The pressure at which Al5CoNi2Ru (Pmm2) has a mean nearest-neighbour distance of 2.32 Å (tolerance 0.01 Å) is determined from a series of PBEsol calculations with VASP. Calculations are available only at 0, 4, 8 and 16 GPa.

Starting at 8 GPa, the value obtained is 2.35 Å. It is known that pressure usually brings the atoms closer together. As the value so far is too high, the search continued with 16 GPa. The result was 2.32 Å. This satisfies the tolerance for the target value 2.32 Å, and the search ends after two runs.